Problem: from 8 crystals of space group I4/mmm that contain gold, find a crystal with a shear modulus of 39.27 GPa (tolerance 1.00 GPa). The shear modulus is computed with PBEsol in Quantum ESPRESSO for one candidate at a time.

The formation energy of each candidate is known from earlier calculations and is listed below.

```
candidate  formation energy (eV/atom)
AgAuSn                        −0.1312
AuPdSn                        −0.3324
ZrAu2                         −0.6408
ScAu2                         −0.8494
InAu2                         −0.1600
HfAu2                         −0.6194
CuAuSn                        −0.1241
Hf2Au                         −0.4572
```

For crystals of space group I4/mmm that contain gold, earlier results suggest that a higher formation energy usually comes with a lower shear modulus, so the choice follows that trend. The search begins with ScAu2, and the result is 54.20 GPa. The last value is too high. Choosing a higher formation energy leads to HfAu2, with a formation energy of −0.6194 eV/atom, which gives 39.49 GPa. Since this value is within the tolerance of the target, the crystal is the one sought, found after two runs.